To identify the isotropic strain giving a shortest interatomic distance of 2.412 Å (tolerance 0.006 Å) for Cu (fcc), we performed LDA calculations in the unnamed plane-wave code at several settings. Runs are available at -3, -0.5, 0 and +1.5 % and at no other settings.

We began at 0 %, which yields 2.488 Å.

The current value is too high. As stretching the lattice lengthens the bonds, the appropriate next setting is -3 %, and this yields 2.413 Å.

This lies within the tolerance, and the search ends here.